## Matching a target Young's modulus within crystals of space group P2_1/m

The target is a Young's modulus of 205.2 GPa, within 9.0 GPa, among 9 crystals of space group P2_1/m. We evaluate the candidates singly with PET-OMAD-S in UPET.

Each candidate already has a calculated volume per atom, shown in the table.

| candidate | volume per atom (Å³) |
|---|---|
| TiPtSi2 | 15.271 |
| WMoO6 | 13.942 |
| NbMo | 16.317 |
| ScGaInN3 | 11.061 |
| Zr2SiGe | 17.795 |
| In6Te7 | 29.961 |
| Zr2TaNbN4 | 11.028 |
| Cu2AgSn | 15.299 |
| InBiS2 | 26.178 |

The choice follows a trend in earlier results for crystals of space group P2_1/m: a larger volume per atom usually comes with a lower Young's modulus. Our first calculation, on ScGaInN3, returns 258.8 GPa. Too high. The next candidate, WMoO6, has a larger volume per atom (13.942 Å³) and yields 204.2 GPa. This crystal meets 205.2 GPa, and the search concludes.